GaN (wurtzite): strain normal to the plane controlled by biaxial strain in the (10-10) plane

Which biaxial strain in the (10-10) plane gives GaN (wurtzite) a strain normal to the plane of 0.782 %, to within 0.200 %? Tersoff runs in LAMMPS settle this. The accessible settings are limited to -2, -1, +1 and +2 %.

At +1 % the first run gives -0.804 %.
-1 % is chosen next, because the value is too low and a crystal that is stretched in a plane usually gets thinner across it. It gives 0.820 %.
This matches the target of 0.782 % within the tolerance, so the search ends after two runs.
Exactly 0.782 % would lie at about -0.95 %, by interpolation between runs.